Crystals of space group Pmmm that contain oxygen: search by minimum direct gap

We search 8 crystals of space group Pmmm that contain oxygen for a minimum direct gap of 3.714 eV within 0.100 eV, running BLYP in SIESTA for one candidate after another. Structures come from an earlier relaxation with PBEsol. Known values of the mean atomic mass for the candidates:

| candidate | mean atomic mass (u) |
|---|---|
| Si3SnO8 | 27.58 |
| BaZrHfPbO6 | 71.02 |
| HfSn3O8 | 55.22 |
| BaMgZrHfO6 | 52.73 |
| BaCaZrHfO6 | 54.31 |
| BaSrZrHfO6 | 59.07 |
| SiSn3O8 | 42.68 |
| GeSn3O8 | 46.40 |

Earlier results for crystals of space group Pmmm that contain oxygen show that those with a higher mean atomic mass mostly have a larger minimum direct gap. This guides the choice of the next candidate.

For BaSrZrHfO6, the first candidate, the calculated minimum direct gap is 3.503 eV. Too low. The next candidate, BaZrHfPbO6, has a higher mean atomic mass of 71.02 u and gives 3.675 eV. The search therefore ends here, with this crystal as the one sought.